## Identification of a crystal of prescribed band gap among crystals of space group P3m1 that contain phosphorus

A band gap of 1.3 eV, within 0.1 eV, was sought among 10 crystals of space group P3m1 that contain phosphorus by calculating one candidate at a time with SCAN in GPAW 26.7.0. The mean nearest-neighbour distance of each candidate, as known from earlier calculations, is listed in the following table.

| candidate | mean nearest-neighbour distance (Å) |
|---|---|
| Al2AsP | 2.3949 |
| B2AsP | 1.9903 |
| Ga2AsP | 2.3960 |
| In2AsP | 2.5742 |
| In3SbAsP | 2.6253 |
| Ga3SbAsP | 2.4481 |
| Al3AsP2 | 2.3819 |
| GaAlP2 | 2.3678 |
| GaBP2 | 2.0850 |
| AlGa2AsP2 | 2.3796 |

Earlier results for crystals of space group P3m1 that contain phosphorus show that those with a larger mean nearest-neighbour distance mostly have a smaller band gap. This relation was used to guide the choice of candidates.

The search was begun with GaAlP2, for which 1.8 eV was obtained. Too high a result led to the choice of a crystal with a larger mean nearest-neighbour distance, namely Ga3SbAsP (2.4481 Å), which yielded 0.0 eV. A straight line through the last two results places the target at a mean nearest-neighbour distance of about 2.3901 Å. Of the remaining candidates, Al2AsP comes nearest (2.3949 Å), and it gave 2.1 eV. Drawing a straight line through the last two results gives a mean nearest-neighbour distance of about 2.4152 Å. Calculation of Ga2AsP, the nearest remaining candidate at 2.3960 Å, yielded 1.2 eV. The result matches the target of 1.3 eV, and the search among the crystals was ended.